Calculations at the PBE+D3(BJ) level in VASP are used here to find, one by one, which of 10 crystals that contain carbon has a density of 6.50 g/cm³, within 0.20 g/cm³.

The table gives the known mean atomic mass of every candidate.

| candidate | structure | mean atomic mass (u) |
|---|---|---|
| VBiC2 | R3m | 71.0 |
| GeC | P6_3/mmc | 42.3 |
| Li2C3 | C2/m | 10.0 |
| GePb2C | P3m1 | 124.8 |
| As2CO5 | Imm2 | 30.2 |
| SrZrC2I2 | Cm | 76.1 |
| NbBiC2 | P3m1 | 81.5 |
| BeSiTeC | R3m | 44.2 |
| Zr4C3 | R-3m | 57.3 |
| SiC7 | P-6m2 | 14.0 |

The choice of candidates draws on earlier results for crystals that contain carbon, in which those with a higher mean atomic mass mostly show a higher density. The first candidate is GePb2C, with a density of 8.14 g/cm³. Since the result is too high, NbBiC2 is chosen next for its lower mean atomic mass of 81.5 u, and it gives 7.91 g/cm³. Too high. Next is Zr4C3, whose mean atomic mass of 57.3 u is lower, with a result of 6.53 g/cm³. The search is complete after three runs, since this crystal meets the target.